Using PBE in GPAW, I searched for the pressure at which the calculated maximum zone-centre phonon frequency without LO shift of NaS (P-62m) equals 470.90 cm⁻¹ to within 0.60 cm⁻¹. Calculations can be carried out only at the following settings: 0, 0.5, 1 and 2 GPa.

I started the search at 2 GPa, which gave 480.34 cm⁻¹. Starting from an extreme setting gave a value that was too high. With every remaining setting on one side, 1 GPa was tried next, and the result was 474.41 cm⁻¹. A linear estimate from the last two runs places the target near 0.41 GPa. I therefore ran at 0.5 GPa, the closest setting available, and obtained 471.17 cm⁻¹. This lies within the tolerance around the target of 470.90 cm⁻¹, so I ended the search after three runs.